# Finding the pressure for a target change in volume per atom in NbAlRu2 (Heusler)

The task is to find the pressure that gives NbAlRu2 (Heusler) a change in volume per atom of −2.15 %. The result may differ from the target by 0.20 %. Each run uses r2SCAN in VASP 6.6.1. Calculations are available only at 3, 6, 9 and 12 GPa.

At 9 GPa, the first run gives −3.30 %. This is too low. With one run, the right direction is unknown. The second run uses 3 GPa. Its result is −1.17 %. The last two runs define a straight line. That line meets the target at about 5.8 GPa. The next run is at the nearest available setting, 6 GPa, and gives −2.27 %. The result lies within the tolerance. The search took three runs in total.